At what pressure is the density of ScHO2 (Cmc2_1) equal to 3.32 g/cm³, within 0.01 g/cm³? We settle this with CHGNet 0.3.0+D3(BJ) calculations in the chgnet package. In this set of calculations, runs are possible at 0, 2, 4 and 6 GPa and nowhere in between.

Starting at 2 GPa, we obtain 3.18 g/cm³. The current value is too low. From physics, pressure raises the density, so the search moves on to 4 GPa. The result is 3.26 g/cm³. A straight line through the last two runs reaches the target at about 5.5 GPa. The nearest available setting is 6 GPa, and it gives 3.32 g/cm³. That is within the tolerance, so the search ends here after three runs.

For reference, every run from this section is collected in the following table, from first to last.

| pressure (GPa) | density (g/cm³) |
|---|---|
| 2 | 3.18 |
| 4 | 3.26 |
| 6 | 3.32 |